This entry records a search for the biaxial strain in the (0001) plane that brings the volume per atom of GaBP2 (P3m1) to 16.131 Å³, with a tolerance of 0.050 Å³. Each run uses PBEsol in VASP. Calculations are available only at -2, -1, 0, +1 and +2 %.

Starting at -1 %, the result is 15.292 Å³.

At this stage the result is too low. It is known that stretching a crystal usually gives it more volume, so the search moved to +1 %, which gave 15.833 Å³.

A linear estimate from the last two runs puts the target at roughly +2.1 %. The closest setting available is +2 %, and it gives 16.108 Å³.

The result is within the tolerance, and no further runs are needed.